This section looks for one among 10 crystals of space group Pmm2 that contain iodine with a lattice parameter a of 4.402 Å, within 0.020 Å. Candidates are calculated one at a time with MACE-MPA-0+D3(BJ) in MACE.

The following table gives the mean atomic mass of every candidate. This property is known in advance.

| candidate | mean atomic mass (u) |
|---|---|
| CdHg3I2Br6 | 120.62 |
| CdHg3I8 | 144.12 |
| NaAuICl | 95.58 |
| CdHg3I3Br5 | 124.53 |
| ZrTiI2N2 | 70.15 |
| MgZnI2Br2 | 83.88 |
| MgCdI2Br2 | 91.72 |
| CdHg3I5Br3 | 132.37 |
| La2HSe2I | 93.94 |
| CuAuICl | 105.72 |

Earlier results for crystals of space group Pmm2 that contain iodine show that those with a higher mean atomic mass mostly have a larger lattice parameter a. This guides the choice. First, La2HSe2I is calculated. The result is 3.989 Å. The value is too low. So the search moves to a higher mean atomic mass. The next candidate is CdHg3I3Br5 (124.53 u), which gives 4.312 Å. On a straight line through the last two points, the target lies at a mean atomic mass of about 133.05 u. CdHg3I5Br3, with 132.37 u, is nearest among those left. Its result is 4.315 Å. The result is too low. The next candidate is CdHg3I8, with a higher mean atomic mass of 144.12 u. It gives 4.411 Å. The value is close enough to 4.402 Å. This crystal is therefore the answer.